Problem: at which biaxial strain in the (11-20) plane does the volume per atom of In2O3 (R-3c) reach 12.35 Å³, within 0.02 Å³? We answer this with LDA calculations in CP2K. Calculations are available only at the following settings: -1.5, -0.75, 0, +0.75 and +1.5 %.

We begin at 0 % and obtain 12.56 Å³. Recall that stretching a crystal usually gives it more volume. The value so far being too high, the next run takes −0.75 %, and the result is 12.46 Å³. Fitting a straight line to the last two results puts the target at roughly −1.58 %. Running at −1.5 %, the nearest setting, gives 12.36 Å³. Since this result is within the tolerance of the target, no further run is needed.